Our aim is to find the biaxial strain in the (001) plane at which Hf2NiPtSi4 (Pm) has a volume per atom of 14.525 Å³, within 0.020 Å³. To this end we carry out a series of PBEsol calculations in VASP 6.6.1. In answering this, we are restricted to the settings at which a run can be made, namely -1.5, -0.75, 0, +0.75 and +1.5 %.

The first run, at -1.5 %, gives 14.391 Å³.

We know that stretching a crystal usually gives it more volume. With the current value too low, this points us toward 0 %, and the run there gives 14.559 Å³.

Because the target sits between the results at -1.5 % and 0 %, we next try -0.75 %, between those settings, and find 14.472 Å³.

No available setting meets the target of 14.525 Å³. It lies between the results for -0.75 % and 0 %, which are neighbours, but both miss the tolerance. Of these, 0 % comes closest with 14.559 Å³, and linear interpolation places the target at about -0.29 %.